This section finds the biaxial strain in the (0001) plane that gives Lu4MgZnPd2 (R-3m) a volume per atom of 21.3 Å³. The tolerance is 0.1 Å³. PBE calculations in VASP are used. Runs are possible only at -1.2, 0, +1.2 and +2.4 %.

The search begins at 0 %, which gives 21.6 Å³.

The value so far is too high. Since stretching a crystal usually gives it more volume, the next setting is −1.2 %. It gives 21.3 Å³. This is within the tolerance, so the search ends.